## Identification of a crystal with a given band gap among crystals that contain magnesium

Among 9 crystals that contain magnesium, we seek a crystal whose band gap equals 1.975 eV to within 0.300 eV. Candidates are calculated one after the other with WC, using ABINIT 10.8.3.

The following table lists the candidates together with their formation energy, taken from earlier calculations.

| candidate | formation energy (eV/atom) |
|---|---|
| KMgF3 (cubic perovskite) | −3.29 |
| MgZn2O3 (P-3m1) | −1.84 |
| LiMgPtSn (F-43m) | −0.70 |
| MgAl (R-3m) | 0.03 |
| RbMgF3 (cubic perovskite) | −3.26 |
| MgAl (WC type) | 0.04 |
| CsMgF3 (cubic perovskite) | −3.20 |
| Ca2MgO3 (P-3m1) | −2.90 |
| Ba2MgO3 (P-3m1) | −2.36 |

In earlier results for crystals that contain magnesium, the formation energy and the band gap mostly move in opposite directions, a higher formation energy corresponding to a smaller band gap. This trend directs the search.

Starting with LiMgPtSn, one obtains 0.000 eV. The result falls short of the target. The next candidate is therefore MgZn2O3, whose formation energy is lower at −1.84 eV/atom. Its result is 1.953 eV. The crystal thus meets the target of 1.975 eV, and no further candidate is examined.